Which of 10 single layers has an electron affinity of 5.41 eV, within 0.09 eV? We calculate the electron affinity for one candidate at a time, with r2SCAN in VASP.

For each candidate, earlier calculations provide the band gap. The following table collects them.

```
candidate	band gap (eV)
BiCl3	3.8
BiI3	2.9
CaI2	4.4
PbPSe3	1.9
Hf3SnSe2S6	0.5
Bi2Sb4Se9	0.8
BiBr3	3.4
Al6Se5S	2.3
CoCl2	1.5
TiSn2S6	0.8
```

Among single layers, a larger band gap mostly goes with a smaller electron affinity. Earlier results show this. It guides our choice. We start with Hf3SnSe2S6. The result is 6.02 eV. This is too high. So we pick a crystal with a larger band gap: CoCl2, with 1.5 eV. It gives 5.40 eV. It is within the tolerance, so the search ends with this crystal.